We look for a crystal with a minimum direct gap of 1.455 eV, give or take 0.050 eV, among 14 crystals that contain selenium. The minimum direct gap is computed for one candidate after another, with HSE06 in VASP 6.6.1. The geometries come from an earlier relaxation with PBE+D3(BJ).

The table below lists the mean atomic mass of each candidate, which is already known.

```
candidate      structure  mean atomic mass (u)
Al4Te2SeS           P3m1                 59.27
Bi2Se3              R-3m                130.97
SiSe2          CdI2 type                 62.01
In2SeS              P3m1                 85.17
In8Te2Se5S            Pm                100.04
Sc2SeS2            P-3m1                 46.60
HfPtSe3S              Pm                107.09
Mo2SeS3             Pmm2                 61.18
Sn2SeS3             P3m1                 68.76
ScBiSb2Te3Se3         Pm                111.72
Bi4Te3Se3             Pm                145.56
ZrPtSe2S2           P2/m                 84.73
Al8Te2Se5S            Pm                 56.12
Mg2SiSe6S             R3                 58.26
```

For crystals that contain selenium, earlier calculations suggest that the mean atomic mass and the minimum direct gap tend to move in opposite directions: a higher mean atomic mass mostly means a smaller minimum direct gap. That guides which candidate to try. First up is Al4Te2SeS, with a minimum direct gap of 2.195 eV. The value lies above the target, and HfPtSe3S, whose mean atomic mass of 107.09 u is higher, is tried next. The result is 1.154 eV. From a straight line through the last two results, the target lies at a mean atomic mass of about 93.26 u. The best match left is In8Te2Se5S, with 100.04 u, and it gives 0.988 eV. The step to In8Te2Se5S went against expectations and away from the target. The mean atomic mass alone does not decide the outcome, and we continue from here. Being too low, this points towards a lower mean atomic mass. The candidate SiSe2, with a mean atomic mass of 62.01 u, gives 1.869 eV. A linear estimate based on the last two results gives a mean atomic mass of roughly 79.88 u. Among those left, ZrPtSe2S2 is closest at 84.73 u. Its result is 1.478 eV. That matches the target of 1.455 eV, and the search ends after five runs.